## Search among crystals of space group R3m that contain arsenic for a crystal with a prescribed density

The aim was to identify, among 16 crystals of space group R3m that contain arsenic, a crystal whose density equals 5.10 g/cm³ to within 0.10 g/cm³. Calculations at the r2SCAN level were run with VASP for one candidate at a time. The mean atomic mass was available for every candidate in advance and is tabulated below.

```
candidate     mean atomic mass (u)
InBSbAs                      80.58
GaCdAsSe                     84.01
Bi3AsSe3                    134.11
In2SbAs                     106.58
Ga2In2AsN3                   60.75
Al5Sb2As2P                   55.92
AlGa6As5P2                   62.99
Na4ZnAsP                     37.61
Al2B3As5                     46.10
B5As4P                       38.47
Al2In5Sb2As5                 89.01
GaBSbAs                      69.30
ZnInAsTe                     95.68
KGeAsO                       50.66
Al5B2As7                     48.64
AlBSbAs                      58.62
```

Since, for crystals of space group R3m that contain arsenic, a higher mean atomic mass has mostly been accompanied by a higher density in earlier results, candidates are chosen with this in view.

In2SbAs was calculated first, yielding a density of 5.56 g/cm³. Since the last result was too high, a candidate with a lower mean atomic mass was taken. For Al2In5Sb2As5 (89.01 u), 5.15 g/cm³ was obtained. The target of 5.10 g/cm³ is thus met within the tolerance, and the search is concluded after two runs.